Calculations with PBE in Quantum ESPRESSO are run on one candidate at a time to find which of 9 films that contain palladium has a maximum atomic spin moment of 3.13 μB, within 0.09 μB. For each candidate, the density of states near the Fermi level from earlier calculations is as follows.

| candidate | crystal structure | film | DOS within 0.2 eV of the Fermi level (states/eV per atom) |
|---|---|---|---|
| Co5Pd2(0001) | – | 14 Å, Pd at the surface | 1.05 |
| NiPd(100) | C2/m | 8.7 Å | 1.67 |
| FeCo2Pd(110) | P4mm | 7.5 Å | 0.97 |
| FePd(110) | P4/mmm | 9.6 Å | 0.88 |
| CoPd(11-20) | R-3m | 4.0 Å | 1.63 |
| NiAg2Pd(110) | Pmmm | 6.9 Å | 1.08 |
| Ni2Pd(101) | I4/mmm | 10.3 Å | 1.76 |
| Ni3PdPt(100) | – | 8 Å, Pd at the surface | 1.64 |
| FePd3(100) | Pmmn | 8.9 Å | 0.84 |

In films that contain palladium, as earlier results show, a smaller maximum atomic spin moment mostly accompanies a higher density of states near the Fermi level. The search uses this as a guide.

The search starts with Ni3PdPt(100), which gives 0.91 μB. The result falls short, so a lower density of states near the Fermi level is tried: FePd3(100), at 0.84 states/eV per atom, gives 3.37 μB. Drawing a straight line through the last two points gives a density of states near the Fermi level of roughly 0.92 states/eV per atom. Nearest among the rest is FePd(110) (0.88 states/eV per atom), yielding 3.17 μB. This crystal is the one sought, and the search ends.